Target: longitudinal speed of sound of 12.17 km/s, tolerance 0.20 km/s, among 9 crystals with the rock-salt structure that contain nitrogen. Longitudinal speed of sound is computed per candidate, using r2SCAN in VASP. For each candidate, volume per atom is already known from earlier calculations:

```
candidate  volume per atom (Å³)
ScN                      11.466
TiN                       9.526
AlN                       8.202
InN                      12.668
GaN                       9.420
PaN                      15.115
HfN                      11.478
TaN                      10.677
YN                       14.672
```

Earlier results for crystals with the rock-salt structure that contain nitrogen show that a larger volume per atom mostly comes with a lower longitudinal speed of sound. This guides the choice of candidate. Starting with PaN, the longitudinal speed of sound comes out as 5.23 km/s. This lies below the target. A crystal with a smaller volume per atom is tried next: GaN, at 9.420 Å³. The result is 7.85 km/s. Result too low. Next candidate AlN, volume per atom 8.202 Å³, smaller than before. Result 12.06 km/s. That matches the target of 12.17 km/s, so this crystal is the answer. Search closed after three runs.